Among 10 crystals that contain silver, we seek one whose elastic constant C13 is 44.97 GPa, within 3.00 GPa. Calculations with PET-OMAD-S in UPET 0.3.1 check the candidates one at a time. The formation energy of every candidate is already known from earlier calculations. Here they are.

```
candidate   structure  formation energy (eV/atom)
AlAgSe2         I-42d                     -0.5682
Cu2AgIr          P3m1                      0.1730
Cs2YAgI6       P4/mmm                     -1.3334
GaAgTeSe       P4/mmm                     -0.1601
AgAuSn         I4/mmm                     -0.1263
AgSbTe2          R-3m                     -0.0815
AgPtIr3           R3m                      0.1534
Ti2CuAg          P4mm                     -0.1036
ZnCuAgSiS4        I-4                     -0.5327
CuAgPdBi         P3m1                      0.2140
```

A rule of thumb guides the next pick. In earlier results for crystals that contain silver, those with a higher formation energy mostly have a higher elastic constant C13.

GaAgTeSe comes first. It gives 34.48 GPa. That falls short. Next is AgSbTe2, whose formation energy is higher at -0.0815 eV/atom. The calculation yields 43.45 GPa. The result is within the tolerance of the target value. This crystal is the answer.